The aim is to find, among 10 crystals that contain tellurium, a crystal with a band gap of 2.79 eV, allowing 0.10 eV. Calculations with HSE06 in the unnamed code are done for one candidate after another. The crystal structures entering these calculations had been relaxed with r2SCAN in a prior step.

We start from the mean atomic mass of the candidates, which is known and listed here.

```
candidate,structure,mean atomic mass (u)
NaGa2CuTe4,I-42m,92
HgSnPb2Te4,P2/m,156
Zn2CdTe2Se,Cm,96
ZnSnPb2Te4,P2/m,139
HfTe,NiAs type,153
Cu4GeTe5,R-3m,96
La4TeSO4,Cmmm,78
Mg3ZnTe4,P-43m,81
ZnHg2TeS2,Imm2,110
ZnCu2GeTe4,I-4,97
```

Within crystals that contain tellurium, earlier results link a higher mean atomic mass to a smaller band gap in most cases, which offers a guide for the search.

We begin with HgSnPb2Te4, for which the calculation gives 0.00 eV. As the value is too low, the next candidate should have a lower mean atomic mass. For NaGa2CuTe4, with 92 u, the calculation gives 0.71 eV. That falls short of the target, which points to a lower mean atomic mass. The next candidate is La4TeSO4 (78 u), and it yields 3.27 eV. The last two results, joined by a straight line, point to a mean atomic mass of about 81 u. We take Mg3ZnTe4, whose mean atomic mass of 81 u is closest, and obtain 2.77 eV. This crystal is therefore the one being looked for, and the search stops.